Adjusting share of Si replaced by Ge to reach a set maximum zone-centre vibration frequency for CoSi (P2_13)

Aim: find the share of Si replaced by Ge at which CoSi (P2_13) has a maximum zone-centre vibration frequency of 405.97 cm⁻¹, within 7.00 cm⁻¹. Calculations with SevenNet-l3i5+D3(BJ) in SevenNet 0.13.0. Settings that can be run are limited to 0, 25, 50, 75 and 100 %.

The first calculation, at 25 %, yields 422.46 cm⁻¹.

Result too high, direction unknown from one point. Run at 0 % gives 444.52 cm⁻¹.

The last two runs, joined by a straight line, put the target near 44 %. At 50 %, the nearest setting, the result is 406.02 cm⁻¹.

The target was 405.97 cm⁻¹, and this result is within tolerance. Done.

For reference, the full sequence of runs is tabulated below.

```
share replaced (%)	max. vibration at Γ (cm⁻¹)
25	422.46
0	444.52
50	406.02
```